The objective was a band gap of 5.28 eV (tolerance 0.01 eV) for SrO (rock salt), adjusted through the pressure. Runs were done in PySCF 2.15.1 with B3LYP. Before these calculations, all structures were relaxed with r2SCAN. Only the settings 0, 5, 10 and 20 GPa were available for runs.

At 0 GPa, the initial run yielded 5.31 eV.

The initial setting was at one end of the range, and the result was too high. All remaining candidates lay on one side of it. The next run used 5 GPa and gave 5.28 eV. The result met the target of 5.28 eV within the tolerance, so no further runs were made.